# Finding the biaxial strain in the (0001) plane that gives ZrTi4V2N7 (R3m) a chosen mean nearest-neighbour distance

For ZrTi4V2N7 (R3m), the task is to locate the biaxial strain in the (0001) plane that gives a mean nearest-neighbour distance of 2.121 Å, with a tolerance of 0.001 Å. The runs are done with PET-OMat-S in UPET 0.3.1. The calculations can only be run at the following settings: -1, 0, +1 and +2 %.

We start at +2 % and obtain 2.135 Å. Our current result is too high. We know from physics that stretching a crystal usually moves its atoms apart. This points to +1 % as the next setting, and the calculation gives 2.128 Å. A linear estimate based on the last two runs places the target at roughly 0.0 %. At 0 %, the closest setting we can use, the result is 2.121 Å. This result is close enough to the target of 2.121 Å, and the search stops after three runs.

The runs described above are listed in the next table in the order in which they were made.

| strain (%) | mean nearest-neighbour distance (Å) |
|---|---|
| 2 | 2.135 |
| 1 | 2.128 |
| 0 | 2.121 |